## Selecting among crystals that contain cadmium by Debye temperature

The search asks which of 12 crystals that contain cadmium has a Debye temperature of 255 K, within 6 K. The Debye temperature is calculated with PBEsol in the unnamed code, one candidate at a time.

Each candidate's mean atomic mass was already known, and these values are collected below.

<table>
<tr><th>candidate</th><th>structure</th><th>mean atomic mass (u)</th></tr>
<tr><td>Zn2CdO3</td><td>Cmc2_1</td><td>48.5</td></tr>
<tr><td>MgCdGe</td><td>half-Heusler</td><td>69.8</td></tr>
<tr><td>ZnCdO2</td><td>Cm</td><td>52.4</td></tr>
<tr><td>Cd2SiSnP4</td><td>I-4</td><td>61.9</td></tr>
<tr><td>CdBiO3</td><td>R3</td><td>73.9</td></tr>
<tr><td>MgCdO2</td><td>P4/nmm</td><td>42.2</td></tr>
<tr><td>Cd2BiSbO6</td><td>R3</td><td>65.2</td></tr>
<tr><td>ZnCd5O6</td><td>P31m</td><td>60.3</td></tr>
<tr><td>Mg2ZnCdO4</td><td>P3m1</td><td>36.3</td></tr>
<tr><td>CdO</td><td>wurtzite</td><td>64.2</td></tr>
<tr><td>ZnCd2O3</td><td>Cmc2_1</td><td>56.4</td></tr>
<tr><td>MgCd2O3</td><td>P3m1</td><td>49.5</td></tr>
</table>

The choice of candidates followed a trend seen in earlier results for crystals that contain cadmium, where a higher mean atomic mass mostly comes with a lower Debye temperature. The search begins with ZnCd5O6, and the calculation gives 232 K. To bring the value up, the search turns to ZnCd2O3, which has a lower mean atomic mass of 56.4 u. Its result is 258 K. With this the search ended, since this crystal meets the target of 255 K, after two runs in total.